The target is a maximum instantaneous d-shell moment of 1.748 μB, within 0.070 μB. The candidates are 13 crystals of space group P4/nmm. They are calculated one after the other with PBEsol+DMFT in w2dynamics 1.1.5 on the bands of Quantum ESPRESSO 7.5. All structures come from an earlier relaxation with r2SCAN. The DMFT results are for the paramagnetic state at 600 K. The table lists the maximum lasting d-shell moment of each candidate from earlier calculations.

```
candidate,max. lasting moment of a d shell (μB)
TaNi,0.0
Cr4GaTl,1.4
NiRu,0.2
NiPtGe,0.0
TaNbN,0.1
CaFeSbF,3.2
CaNiGe,0.1
PtRh,0.2
AlGaFe2Co4,2.6
WMo,0.0
ZnAlFe2Co4,2.5
TiTaCu,0.1
TiCuW,0.1
```

The choice is guided by earlier results. For crystals of space group P4/nmm, a larger maximum lasting d-shell moment mostly means a larger maximum instantaneous d-shell moment. The first candidate is NiPtGe. Its maximum instantaneous d-shell moment comes out at 0.960 μB. The value falls short. A larger maximum lasting d-shell moment should help, so Cr4GaTl (1.4 μB) is next. It gives 2.567 μB. Above target. We move to a smaller maximum lasting d-shell moment and calculate TaNbN, at 0.1 μB. This gives 1.701 μB. This is within the tolerance. The search is complete.